Which of 13 crystals of space group Cm has a formation energy of −3.292 eV/atom, within 0.100 eV/atom? The formation energy is calculated for one candidate at a time with PBEsol in CP2K 2026.2.

The candidates, with their known mean atomic mass:

| candidate | mean atomic mass (u) |
|---|---|
| Nb3AsP2 | 69.26 |
| In2SiGeO7 | 40.21 |
| SiGe2Sn | 73.01 |
| ScAl3O6 | 22.19 |
| Sc2Al2GaInN6 | 34.37 |
| Si4Ge4PbC | 62.21 |
| Al8In2Sb2As3P5 | 53.43 |
| Sc2AlInN4 | 35.97 |
| W5Si6Ge4 | 91.88 |
| Ta2NbPO10 | 46.13 |
| Ba2SrTi3O9 | 43.32 |
| Sc2TaNbO8 | 40.98 |
| Pt2Sn2SeS7 | 77.58 |

Earlier results for crystals of space group Cm show that those with a higher mean atomic mass mostly have a higher formation energy, which guides the choice of candidates.

The first calculation, of W5Si6Ge4, yields −0.166 eV/atom.

Too high, so the search turns to a lower mean atomic mass, choosing Ba2SrTi3O9 (43.32 u), which gives −3.237 eV/atom.

This meets the target of −3.292 eV/atom within the tolerance, so the crystal is the one looked for.